Which of 10 crystals of space group P2 that contain silicon has a longitudinal speed of sound of 7.4 km/s, within 0.1 km/s? The longitudinal speed of sound is calculated for one candidate at a time with PET-MAD-S 1.6 in UPET.

For each candidate, the mean nearest-neighbour distance is already known from previous calculations. The table below shows these values.

| candidate | mean nearest-neighbour distance (Å) |
|---|---|
| ZrTiNb4Si12 | 2.5556 |
| TiVMoSi6 | 2.4958 |
| ZrTiTa4Si12 | 2.5495 |
| ZrTiMoSi6 | 2.5429 |
| Si4GeSn3 | 2.4864 |
| Ta2SiGe2PbC2 | 2.1586 |
| HfTiMoSi6 | 2.5409 |
| TaSi2Ge2PbC2 | 2.1444 |
| TiTaVSi6 | 2.5086 |
| TiTaMoSi6 | 2.5335 |

Among crystals of space group P2 that contain silicon, a larger mean nearest-neighbour distance has mostly gone with a higher longitudinal speed of sound in earlier results. The search uses this to choose among the candidates.

A first calculation for ZrTiNb4Si12 gives a longitudinal speed of sound of 7.8 km/s.

This is too high, so a crystal with a smaller mean nearest-neighbour distance comes next. It is TiTaVSi6, with a mean nearest-neighbour distance of 2.5086 Å, and it gives 7.4 km/s.

This meets the target of 7.4 km/s within the tolerance. The crystal sought has been found after two runs.